The goal is a product of resistivity and mean free path of 4.215 ×10⁻¹⁶ Ω m², to within 0.300 ×10⁻¹⁶ Ω m², among 12 crystals that contain palladium. Candidates are calculated one after another with PBEsol in VASP 6.6.1.

The candidates and their Fermi velocities, as obtained in earlier calculations:

```
candidate              mean Fermi velocity (×10⁵ m/s)
AuPd (P4/mmm)                                    5.06
PdPtSn2 (P-3m1)                                  8.98
InAuPd (half-Heusler)                            9.64
Ni2PdPt (Cmmm)                                   2.59
AuPd2Sn (P3m1)                                   5.20
CuAgPdBi (P3m1)                                  7.56
PdPt3 (Cmmm)                                     3.30
Ni3Pd (Cmmm)                                     2.41
MnPdSb (half-Heusler)                            7.93
NiPd (P-3m1)                                     2.06
AgPd (Pmmn)                                      4.21
GaAuPdSn (P3m1)                                  8.86
```

Earlier results for crystals that contain palladium show that those with a higher Fermi velocity mostly have a larger product of resistivity and mean free path. This guides the choice of candidates.

We start with PdPtSn2 and obtain 9.857 ×10⁻¹⁶ Ω m².

Too high, so next comes a crystal with a lower Fermi velocity: AgPd, at 4.21 ×10⁵ m/s. It gives 10.476 ×10⁻¹⁶ Ω m².

Against the rule of thumb, the value for AgPd is further from the target. The Fermi velocity is clearly not the whole story. Since that is too high, Ni3Pd, with a lower Fermi velocity of 2.41 ×10⁵ m/s, is next. Result: 4.486 ×10⁻¹⁶ Ω m².

The crystal fits the target 4.215 ×10⁻¹⁶ Ω m². The search is finished.